**Crystals of space group Pmm2 that contain phosphorus screened by Young's modulus**

The search covers 12 crystals of space group Pmm2 that contain phosphorus. Goal: a Young's modulus of 94 GPa, within 10 GPa. Each candidate is run separately with MACE-MPA-0 in MACE 0.3.16.

For each candidate, earlier calculations have already given the volume per atom:

| candidate | volume per atom (Å³) |
|---|---|
| Al8AsP7 | 20.970 |
| AlGa3Bi3P | 29.375 |
| TaNb3AsP3 | 16.002 |
| Al2InBSb2P2 | 23.456 |
| Al3SbAsP | 24.160 |
| AlInAsP | 24.759 |
| Ta2WMoP4 | 14.757 |
| Ga2In2SbAsP2 | 26.532 |
| Zn3AsP | 19.832 |
| TaReMo2P4 | 14.198 |
| Al2InBSb2AsP | 24.184 |
| AlSb3P4 | 22.838 |

Among crystals of space group Pmm2 that contain phosphorus, those with a larger volume per atom mostly have a lower Young's modulus, according to earlier results. The choice follows that.

The first candidate is TaNb3AsP3. Its Young's modulus comes out as 274 GPa. Too high. A crystal with a larger volume per atom comes next: Al3SbAsP, at 24.160 Å³. It gives 89 GPa. At 89 GPa, Al3SbAsP is close enough to 94 GPa. This took two runs in all.